Among 9 crystals that contain manganese, we seek one whose density equals 9.26 g/cm³ within 0.20 g/cm³. The density is computed with r2SCAN in VASP, for a single candidate per run.

Before the search, the mean atomic mass of each candidate is available. The values are these:

| candidate | structure | mean atomic mass (u) |
|---|---|---|
| La2MnNiO6 | Fm-3m | 49 |
| MnCdO3 | I4/mcm | 43 |
| CaMn2O4 | I4_1/a | 31 |
| MnFe3 | C2/m | 56 |
| MnGeSb2TeSe4 | Cm | 91 |
| Mn4Fe8CoNi3 | I4mm | 56 |
| ZrMnO3 | R-3 | 39 |
| Mn3Al2Re | Amm2 | 67 |
| MnH4Cl2O2 | C2/m | 18 |

For crystals that contain manganese, earlier results indicate that the density is mostly higher when the mean atomic mass is higher. The next candidate is chosen with this in mind.

We start with Mn4Fe8CoNi3 and obtain a density of 7.79 g/cm³. That is too low, so a crystal with a higher mean atomic mass is next: Mn3Al2Re, with a mean atomic mass of 67 u. It gives 9.25 g/cm³. The search is complete: this is the crystal we were after, found after two runs.